### Which shear strain between [001] and [110] gives Ir (fcc) the wanted electron mean free path at 300 K

PBEsol calculations in the unnamed plane-wave code are used to find at which shear strain between [001] and [110] the electron mean free path at 300 K of Ir (fcc) equals 7.8 nm, within 0.1 nm. The accessible settings are limited to 0, +2.25, +4.5 and +6.75 %, and no intermediate values can be run.

The first run, at 0 %, gives 9.1 nm. With the first run at the end of the available range and its result too high, all remaining candidates lie on one side. +2.25 % is tried next and gives 9.0 nm.

The last step went the right way but not far enough, so the next run is at +4.5 %, further on. It gives 8.5 nm. Next, a linear estimate through the last two runs gives about +7.7 %, so the run is made at +6.75 %, the nearest available. It gives 7.8 nm. That result lies within the tolerance, so the search stops here after four runs.